The strain along [110] under uniaxial stress is sought at which Si (diamond) has a maximum zone-centre phonon frequency without LO shift of 507.28 cm⁻¹, with a tolerance of 0.30 cm⁻¹. Calculations with PBEsol in VASP decide the question. The set of permitted settings is restricted to -2.4, -1.2, 0, +1.2 and +2.4 %.

Starting at 0 %, the result is 508.33 cm⁻¹.

The value exceeds the target, and the direction of the dependence is not yet known. A second run at -1.2 % gives 513.04 cm⁻¹.

The value moved away from the target. The setting is therefore changed in the opposite direction, to +1.2 %, giving 507.48 cm⁻¹.

With this result the target of 507.28 cm⁻¹ is reached within the tolerance, and the search stops.